**LaAlO3 (cubic perovskite): the biaxial strain in the (110) plane that gives the wanted in-plane stress**

At which biaxial strain in the (110) plane does the in-plane stress of LaAlO3 (cubic perovskite) come to −6.87 GPa, within 1.00 GPa? This is determined with PET-OMat-S in UPET. Calculations are available for -3, -1.5, +1.5 and +3 % only.

The search is started at +3 %, which gives 11.09 GPa. The result is too high, and more stretching needs more tensile stress. The next setting is therefore −1.5 %, for which −6.74 GPa is obtained. The target of −6.87 GPa is met within the tolerance, and the search is stopped.